Setting the density of AlGaB2N4 (Cm) through the strain along [001] under uniaxial stress

The question here is at which strain along [001] under uniaxial stress the density of AlGaB2N4 (Cm) reaches 4.278 g/cm³, within 0.006 g/cm³. I answered it with MACE-MPA-0 calculations in MACE. I should say that runs are possible at -3, -1.5, 0, +1.5 and +3 % and at nothing in between.

I started at 0 %, which gave 4.308 g/cm³. The value so far is too high. Since stretching a crystal usually lowers its density, the next setting belongs on the side that corrects this, so I tried +1.5 %, which gives 4.275 g/cm³. This result is close enough to 4.278 g/cm³, so no further runs are needed. The search took two runs in total.